# Matching a target lattice parameter b in O (C2/m) by varying the pressure

For O (C2/m), the aim is a lattice parameter b of 5.6971 Å within 0.0200 Å. The pressure is varied, and each setting is calculated with rev-vdW-DF2 in Quantum ESPRESSO. Only the settings 0, 1.5, 3, 4.5 and 6 GPa were available for the runs.

At 0 GPa, the starting point, the result is 6.0160 Å.

Because pressure usually shortens the lattice parameters, a result that is too high tells us which side of the range to try next. We therefore choose 3 GPa and obtain 5.7607 Å.

Since the result is closer but still short of the target, we continue to 6 GPa, which yields 5.6315 Å.

A straight line through the last two runs reaches the target at about 4.5 GPa. The nearest available setting is 4.5 GPa, which gives 5.6907 Å.

The search is therefore complete after four runs.